This search looked for the biaxial strain in its plane that brought the mean nearest-neighbour distance of Ga2SeS (single layer) to 2.4173 Å, within 0.0020 Å, using PBE calculations in GPAW. No runs were possible at settings other than 0, +1, +2 and +3 %.

At 0 %, the first result was 2.4061 Å. At this point the result was too low. It is known that stretching a crystal usually moves its atoms apart, so the search moved to +2 %. This gave 2.4265 Å. The straight line through the two latest points met the target at about +1.1 %. At +1 %, the nearest available setting, the result was 2.4162 Å. The result matched the target of 2.4173 Å within the tolerance, and no further runs were made.

The table below gives the full list of runs described above, ordered as they were made.

| strain (%) | mean nearest-neighbour distance (Å) |
|---|---|
| 0 | 2.4061 |
| 2 | 2.4265 |
| 1 | 2.4162 |